To find which of 14 crystals of two elements reached a formation energy of −0.4758 eV/atom, within 0.0700 eV/atom, candidates were calculated singly with LDA in ABINIT. Earlier calculations had already given the mean nearest-neighbour distance of each candidate, as listed below.

```
candidate    structure  mean nearest-neighbour distance (Å)
NiIr3            P-6m2                               2.5740
TiO2            rutile                               1.9275
TiAl            P4/mmm                               2.7633
AgRu3           P4/mmm                               2.6294
WS2           P6_3/mmc                               2.3858
Ta3Au            Pm-3n                               2.6382
NbN            WC type                               2.2045
Ni2B            I4/mcm                               2.0886
BN         zinc blende                               1.5509
NiCu3            P-6m2                               2.4556
Al3Ag           P4/mmm                               2.7872
AlAu2           I4/mmm                               2.6999
V3Si             Pm-3n                               2.3710
VC            P6_3/mmc                               1.9643
```

For crystals of two elements, earlier results suggested that a larger mean nearest-neighbour distance usually meant a higher formation energy, so the search followed that lead. Al3Ag was calculated first. Its formation energy came to −0.0410 eV/atom. That was too high, so the next candidate had a smaller mean nearest-neighbour distance: AgRu3, with 2.6294 Å. It gave 0.3597 eV/atom. With AgRu3, the result drifted away from the target, showing that the mean nearest-neighbour distance was not the whole story. The search carried on. Since the value was above the target, V3Si was tried next, with a smaller mean nearest-neighbour distance of 2.3710 Å. The result was −0.5162 eV/atom. That was close enough to −0.4758 eV/atom, so this crystal was the one the search had been looking for. It took three runs.